Which of 10 crystals that contain arsenic has a band gap of 1.6 eV, within 0.1 eV? We answer this by calculating the band gap of one candidate after another with HSE06@PBE in GPAW. The geometries entering these calculations had been relaxed with PBE.

The mean atomic mass, known beforehand for all candidates, is given in the table below.

| candidate | mean atomic mass (u) |
|---|---|
| Sr2BiAsO6 (I4/m) | 55.51 |
| Al4In4Sb3AsP4 (R3m) | 70.71 |
| Ga4As3P (I-42m) | 66.83 |
| GaInAsP (C2) | 72.61 |
| GaInAsP (Pmn2_1) | 72.61 |
| BaGa2As2 (P2_1/c) | 85.32 |
| LiBeAs (P6_3/mmc) | 30.29 |
| MgAs2H4O8 (P-1) | 20.41 |
| Al2Ga2As3P (Cm) | 56.14 |
| TaNb2AsO10 (Pm) | 42.98 |

Earlier results for crystals that contain arsenic show that those with a higher mean atomic mass mostly have a smaller band gap. This guides the choice of candidates.

We start with Sr2BiAsO6, which gives 2.7 eV. To lower the result, we select Al4In4Sb3AsP4, with a higher mean atomic mass of 70.71 u. Its value is 0.8 eV. Linear estimation from the last two results points to a mean atomic mass of about 64.31 u. We take Ga4As3P, whose mean atomic mass of 66.83 u is the closest available, and obtain 1.2 eV. To raise the result, we select Al2Ga2As3P, with a lower mean atomic mass of 56.14 u. Its value is 1.6 eV. With a result matching 1.6 eV, this crystal is the one sought, identified after four runs.